We search for the biaxial strain in the (0001) plane that brings the Fermi velocity of ZrHf (WC type) to 3.04 ×10⁵ m/s ± 0.01 ×10⁵ m/s. All runs use WC in Elk. The crystal structures were relaxed beforehand with r2SCAN. The choice of setting is limited to 0, +1, +2 and +3 %.

At 0 %, the first run gives 3.00 ×10⁵ m/s. The first run was at an end of the available range, and the result came out too low. This leaves settings on one side only. The next choice is +2 %, which gives 3.08 ×10⁵ m/s. From a straight line through the last two points, the target lies at about +1.0 %. The run at +1 % gives 3.04 ×10⁵ m/s. The target is met within the tolerance, and the search is complete.